Using UPET at the PET-OMAD-S level, we looked for a crystal among 12 crystals of space group Fdd2 whose formation energy is -0.443 eV/atom, within 0.040 eV/atom, one calculation at a time. From earlier calculations, the candidates have the following volumes per atom:

```
candidate  volume per atom (Å³)
NaLiH4N2                   9.14
Hf2Al3                    17.78
TiWSn4                    20.80
AlGaInAs3                 24.49
Nb4AsP3                   15.98
TaNb2P3                   15.53
TiAl3WSn                  19.27
P2Se5                     27.99
ZnPCN                     17.71
As2Se5                    28.98
TiSiGe                    14.62
NaBiS2                    23.18
```

Going by earlier results for crystals of space group Fdd2, candidates with a larger volume per atom should mostly have a higher formation energy, so the choice is made on that basis. The search starts with TiAl3WSn, giving 0.063 eV/atom. The value is too high, so the next candidate, TiSiGe, has a smaller volume per atom (14.62 Å³). It yields -0.583 eV/atom. Linearly, the target should lie at a volume per atom of about 15.63 Å³. The nearest remaining crystal is TaNb2P3 (15.53 Å³), which gives -1.079 eV/atom. The result for TaNb2P3 moved away from the target, against the rule of thumb, so the volume per atom is not all that counts. The search continues. Since the value falls short, we chose Hf2Al3, with a larger volume per atom of 17.78 Å³, and obtained -0.422 eV/atom. So this is the one, and the search is complete after four runs.